### Mean nearest-neighbour distance of W (bcc) as a function of share of W replaced by Ag

Exercise: at which share of W replaced by Ag does the mean nearest-neighbour distance of W (bcc) reach 2.764 Å, within 0.003 Å? We answer this with SevenNet-0 calculations in SevenNet. Consider only 0, 25, 50 and 75 %, since runs at any other setting are not possible here.

A first calculation at 50 % gives 2.803 Å.

The first value lies above the target. A second run at 0 % is needed to find the direction, and it yields 2.763 Å.

The result is within the tolerance of the target value, so no further run is needed. The search took two runs.

Interpolated between the runs, the setting for exactly 2.764 Å is about 1.2 %.